The aim is to find, among 12 crystals of three elements, a crystal whose maximum zone-centre phonon frequency without LO shift is 191 cm⁻¹ within 20 cm⁻¹. We use MACE-MPA-0 in MACE 0.3.16 and calculate one candidate at a time. The table below lists the volume per atom of each candidate, taken from earlier calculations.

| candidate | volume per atom (Å³) |
|---|---|
| TiAlN2 (P3m1) | 11.274 |
| MnAlCo2 (Heusler) | 11.705 |
| MgGeN2 (R3m) | 12.513 |
| Ti3Al2Mo (P-3m1) | 15.834 |
| CoNi2Pt (P4mm) | 12.339 |
| Zn2TeSe (Amm2) | 23.272 |
| Co2AuSn (P4/mmm) | 14.717 |
| ZnSiBi2 (P4/mmm) | 24.290 |
| CdAl2O4 (Pnma) | 10.831 |
| NbRuN2 (P-6) | 11.003 |
| ZnTe2O5 (Pbcn) | 15.330 |
| Al3GaS6 (R3) | 17.904 |

Among crystals of three elements, a larger volume per atom has in earlier results mostly gone with a lower maximum zone-centre phonon frequency without LO shift, and we use this to pick the next candidate. The first candidate is ZnSiBi2, and its maximum zone-centre phonon frequency without LO shift comes out as 98 cm⁻¹. We need a higher value, so we choose Al3GaS6 with its smaller volume per atom of 17.904 Å³. It gives 361 cm⁻¹. A straight line through the last two results puts the target at a volume per atom of about 22.032 Å³. Of the crystals left, Zn2TeSe comes nearest, at 23.272 Å³, and gives 184 cm⁻¹. So this is the crystal that matches the target of 191 cm⁻¹, and the search ends.